Reaching a target film height in CrClO (single layer) by adjusting the biaxial strain in its plane

The question here is at which biaxial strain in its plane the film height of CrClO (single layer) reaches 4.949 Å, within 0.005 Å. We answer it with PBEsol calculations in VASP 6.6.1. The available settings are limited to 0, +0.8, +1.6 and +2.4 %.

The first calculation is done at 0 %. It comes out at 5.045 Å. The value from the first run, made at one end of the range of settings, is too high. The remaining candidates all lie on one side of it. Taking +0.8 % next, we get 5.013 Å. A linear estimate from the last two runs points to about +2.40 %. The nearest setting we can use is +2.4 %, and it gives 4.950 Å. This is close enough to the target, and no further runs are needed.